**Data on films with (100) faces that contain oxygen: selection by ionisation energy**

Sought: a crystal among 12 films with (100) faces that contain oxygen whose ionisation energy is 8.41 eV, within 0.10 eV. The ionisation energy is obtained with PBEsol in VASP, for one candidate at a time. Listed below, for each candidate, is the mean nearest-neighbour distance as obtained in earlier calculations.

| candidate | crystal structure | film | mean nearest-neighbour distance (Å) |
|---|---|---|---|
| Sr2LiReO6(100) | I4/m | 8.3 Å | 1.947 |
| Zn2GeSn2O8(100) | C2/m | 10.4 Å | 1.939 |
| SrHfO3(100) | I4/mcm | 8.6 Å | 2.102 |
| AlPO4(100) | I-4 | 10.1 Å | 1.577 |
| CdO(100) | P4_2/mnm | 6.1 Å | 2.095 |
| Sr2ZrHfO6(100) | I4/m | 5.7 Å | 2.080 |
| Mg5ZnO6(100) | – | 13 Å, Mg at the surface | 2.098 |
| BaSrZr2O6(100) | I-42m | 8.7 Å | 2.131 |
| HfWO4(100) | P4/nmm | 3.5 Å | 1.976 |
| CdSeO4(100) | Pmn2_1 | 9.9 Å | 1.760 |
| LaScO3(100) | Pnma | 11.5 Å | 2.114 |
| TiSiO4(100) | Cmmm | 9.4 Å | 1.780 |

Among films with (100) faces that contain oxygen, a larger mean nearest-neighbour distance has mostly been found together with a lower ionisation energy in earlier results, and the selection was guided accordingly.

The calculation for the first candidate, Sr2LiReO6(100), yields 5.45 eV. With the result too low, AlPO4(100) is taken next, as its mean nearest-neighbour distance of 1.577 Å is smaller. It gives 8.39 eV. The target 8.41 eV is thereby met, so this crystal was taken as the one looked for.